Finding the share of Si replaced by Fe that gives WSi2 (I4/mmm) a target density of states near the Fermi level

For WSi2 (I4/mmm), the share of Si replaced by Fe is varied until the density of states near the Fermi level reaches 0.138 states/eV per atom within 0.010 states/eV per atom. Each run is an HSE06 calculation in the unnamed code. The data set covers 0, 5.56, 10 and 25 % and no intermediate settings.

The first run, at 25 %, gives 0.265 states/eV per atom. With the first run at an extreme setting and a result above the target, there is no room to go further out. The search continues with 5.56 % and obtains 0.140 states/eV per atom. Since this lies within the tolerance of the target, no further runs are needed.